Band gap of ZnCd4HgS6 (Cm) as a function of pressure

Search for the pressure that brings the band gap of ZnCd4HgS6 (Cm) to 0.890 eV, within 0.007 eV. The values are calculated with PBE in VASP. Only the following settings are available: 0, 1, 2, 3 and 4 GPa.

The first run is at 0 GPa. It gives 0.788 eV.

A value that is too low at an end setting leaves one direction open. The search takes that direction. 2 GPa gives 0.859 eV.

By a linear estimate the target lies near 2.9 GPa. The nearest setting available is 3 GPa. Result: 0.890 eV.

The result is close enough to the target 0.890 eV. No further run is needed.